Looking through crystals that contain oxygen for a suitable Debye temperature

The question here is which of 13 crystals that contain oxygen has a Debye temperature of 253.88 K, within 10.00 K. The Debye temperature is calculated one candidate at a time with MACE-MPA-0 in MACE. The following table gives the mean atomic mass of all candidates, which is known beforehand.

| candidate | structure | mean atomic mass (u) |
|---|---|---|
| ScAl2BiO6 | P4/mmm | 40 |
| Zn8SeS6O | F-43m | 51 |
| Ba2TaGaO6 | Fm-3m | 62 |
| SrGeO3 | cubic perovskite | 42 |
| Ti3TaO8 | Pmmm | 38 |
| KScNb2O6 | Amm2 | 37 |
| Ba2NbFeO6 | P4/mmm | 52 |
| ZrNbPb2O6 | I4mm | 69 |
| ZnSiO3 | R32 | 28 |
| MgHfO3 | C2/m | 50 |
| Sc2TiBiO6 | R3 | 44 |
| Zr7Pb2O16 | R-3 | 52 |
| Ca2MgO3 | P-3m1 | 25 |

Among crystals that contain oxygen, the Debye temperature has mostly been found to decrease as the mean atomic mass becomes higher in earlier results, so this helped decide which candidate to try next. The search starts with ZnSiO3, which gives 621.63 K. This is too high, so the next candidate has a higher mean atomic mass: Ba2TaGaO6, with 62 u. It gives 445.90 K. The value is too high. The next choice is therefore ZrNbPb2O6, which has a higher mean atomic mass of 69 u, and its result is 258.85 K. Since this lies within the tolerance, this crystal is the one being searched for.